The question here is at which share of Li replaced by Ag the electronic permittivity of LiCl (rock salt) reaches 3.40, within 0.10, and we answer it with PBEsol calculations in VASP. What we have to work with is a fixed set of settings, namely 0, 25, 50, 75 and 100 %.

Our opening run at 50 % yields 4.26. Too high, but one run alone doesn't show the direction, so we try 0 % next and get 3.08. Following a straight line through the last two results lands us near 14 %. Running at the closest setting, 25 %, we get 3.66. Here the search ends without a setting that works. The target of 3.40 lies between the results for 0 % and 25 %, which are neighbours among the available settings, but neither result is within the tolerance. The closer of the two is 25 %, with 3.66, and a straight line between the two results would reach the target at about 14 %.